# Finding a target band gap among crystals that contain tin

Question: which of these 12 crystals that contain tin reaches a band gap of 0.5 eV, within 0.1 eV? We answer it with PBE in ABINIT, one candidate per run. The structures used here come from an earlier relaxation with PBEsol, which is another method.

The mean atomic mass of each candidate is already known. It is listed below.

```
candidate	structure	mean atomic mass (u)
CdSnSb2	I-42d	118.66
Ta2InSnS4	P-6m2	90.46
Si2GeSnO8	Pm	31.29
Cs2GeSnI6	P4/m	121.86
Ge5Sn3	P-43m	89.91
ScTaSn2O6	P4/mmm	55.93
SnC	P6_3mc	65.36
Si2SnO6	C222	30.10
Li8SnO6	R-3	18.01
Zr3Ta3Sn2	Pmm2	131.74
SnSO	P4/nmm	55.59
Ti2SnB	P6_3/mmc	56.31
```

For crystals that contain tin, earlier results show that a higher mean atomic mass mostly goes with a smaller band gap. We use this to pick the next candidate.

For ScTaSn2O6, the first candidate, the band gap is 1.6 eV.

The value is above the target. So the next crystal should have a higher mean atomic mass. Ge5Sn3 has 89.91 u, and it gives 0.0 eV.

The value is below the target. So the next crystal should have a lower mean atomic mass. SnC has 65.36 u, and it gives 0.9 eV.

We made three runs toward the target of 0.5 eV. None of them found the wanted crystal. By the search rule and these results, its mean atomic mass should be between 65.36 u and 89.91 u. There is no untried candidate in this range. The closest was SnC, with 0.9 eV.